## The effective hole mass of crystals of three elements: a screening

Which of 8 crystals of three elements has an effective hole mass of 0.138 mₑ, within 0.030 mₑ? We calculate the effective hole mass with MVS in VASP 6.6.1, one candidate at a time. Before these calculations, the crystal structures were relaxed with PBEsol.

Earlier calculations give the band gap of each candidate, as the following table lists.

```
candidate  structure  band gap (eV)
VCu3S4         P-43m            1.2
GaBN2           P3m1            3.9
SrPb3S4        Pm-3m            0.5
GdLuO3         P-3m1            4.7
GdLuO3          P3m1            4.7
NbCu3S4        P-43m            1.9
TaCu3S4        P-43m            2.2
Sr3PbS4        Pm-3m            1.6
```

Earlier results for crystals of three elements show that those with a larger band gap mostly have a larger effective hole mass, and this guides the choice of the next candidate. A first calculation for TaCu3S4 yields 0.838 mₑ. This is too high, so the next candidate has a smaller band gap: SrPb3S4, with 0.5 eV. It gives 0.126 mₑ. With this result, the search has found the crystal it needs.